I wanted to find the biaxial strain in the (001) plane at which SnSiO4 (Cmmm) had a mean nearest-neighbour distance of 1.8390 Å, to within 0.0006 Å, and ran PBEsol calculations in VASP to find it. The calculations could only be run at -1.5, -1, -0.5 and 0 %.

The starting point was −0.5 %, and the run there gave 1.8351 Å.

With the result too low, I used the fact that stretching a crystal usually moves its atoms apart to pick the side of the next step. 0 % gave 1.8393 Å. The result was within the tolerance, which ended the search after two runs.